Which of 14 crystals that contain silicon has a mean nearest-neighbour distance of 2.3560 Å, within 0.0400 Å? We calculate the mean nearest-neighbour distance for one candidate at a time, with r2SCAN in VASP. The candidates and their known mean atomic masses are listed below.

```
candidate       structure  mean atomic mass (u)
Ti4AlSi3           I4/mmm                  37.8
CdAgAuSiSe4           I-4                  95.2
LiPtSi       half-Heusler                  76.7
Si5Ge4Sn3            P31m                  65.6
SiGeSn2              P3m1                  84.5
SiSn2Pb5             P3m1                 162.7
Si3Ge3N8               R3                  29.6
Pt2Si        antifluorite                 139.4
YScSi2O7               C2                  27.5
Co2Pd2IrSi5          P4mm                  66.3
Cu2SiP2              Pmmm                  43.4
SiO2                  R32                  20.0
NiRuSi       half-Heusler                  62.6
HfNi2Si              Pmma                  81.0
```

The choice is guided by earlier results for crystals that contain silicon: there, a higher mean atomic mass mostly means a larger mean nearest-neighbour distance.

Si3Ge3N8 comes first and gives 1.7614 Å. The result is below the target, so the next candidate has a higher mean atomic mass. CdAgAuSiSe4, at 95.2 u, gives 2.4290 Å. The last two results, joined by a straight line, point to a mean atomic mass near 88.0 u. Among those left, SiGeSn2 at 84.5 u is closest, and it gives 2.5883 Å. With SiGeSn2, the value moved away from the target despite the guide, so mean atomic mass does not account for everything. Further candidates follow. Since the value is too high, we pick NiRuSi, whose mean atomic mass is lower at 62.6 u. The result is 2.3691 Å. That matches the target of 2.3560 Å, so this crystal is the one sought. The search ends after four runs.